On finding a specified band gap among crystals of space group R3

One of 10 crystals of space group R3 is to be identified whose band gap comes to 3.27 eV, within 0.20 eV. The candidates are calculated in turn with LAK in VASP 6.6.1. The structures used here are those obtained earlier by relaxation with PBE.

The mean atomic mass of each candidate is already known and is listed in the following table.

| candidate | mean atomic mass (u) |
|---|---|
| Li2NbSbO6 | 32.5 |
| CuAuSn2 | 124.5 |
| MgCdSn2O6 | 47.0 |
| Al2RuBiO6 | 46.0 |
| Nb2Ag2Se3O3 | 68.6 |
| ZrTiZn2O6 | 36.6 |
| Al3BiO6 | 38.6 |
| Pt3PO4F3 | 67.0 |
| Sn3PO4F3 | 46.2 |
| Pd4Si3Ge | 72.8 |

Within crystals of space group R3, those with a higher mean atomic mass have in earlier results mostly shown a smaller band gap. The next candidate is chosen with this in mind. The search begins with MgCdSn2O6. Its band gap is 2.40 eV. This is too low, so a crystal with a lower mean atomic mass is taken next: Li2NbSbO6, with a mean atomic mass of 32.5 u. It gives 3.31 eV. The crystal thus meets the target of 3.27 eV, and no further candidate is examined.